Among 14 crystals that contain sodium, a crystal with a bulk modulus of 90.36 GPa (tolerance 6.00 GPa) is sought. Candidates are calculated one after the other with PBE using Quantum ESPRESSO. For each candidate, the formation energy from earlier calculations is given in the table below.

```
candidate,structure,formation energy (eV/atom)
Na4SeSO8,F222,-1.5605
Na2TaNbO6,P4/mmm,-2.5478
NaLaPI,P4/mmm,-1.2415
Na2LaLuO4,I-4m2,-2.7335
NaLiTa2O4,P-3m1,-2.2691
NaLaAsI,P4/mmm,-1.2664
NaHF2,R-3m,-2.2541
NaSiGeN3,Cm,-0.6057
Na4HI3,Pm-3m,-0.9699
NaNbO3,R3c,-2.4985
Na4H3Cl,Pm-3m,-0.5425
K3NaTe2,P-4m2,-0.9807
Na3LiH4,Pm-3m,-0.2136
Na4Br3F,Pm-3m,-1.7995
```

Earlier results for crystals that contain sodium show that a higher formation energy mostly goes with a lower bulk modulus. This is used to guide the choice of candidates.

The first crystal calculated is Na4SeSO8, with a bulk modulus of 39.04 GPa. Too low a value calls for a lower formation energy, and NaHF2, with -2.2541 eV/atom, is calculated next, yielding 31.47 GPa. The result for NaHF2 moved away from the target, contrary to the rule of thumb, so the formation energy is evidently not the only factor. The search is continued. Since the result is too low, a lower formation energy is required. The candidate Na2LaLuO4 (-2.7335 eV/atom) gives 94.00 GPa. This crystal is accordingly taken as the one that was looked for, and no further crystals are examined.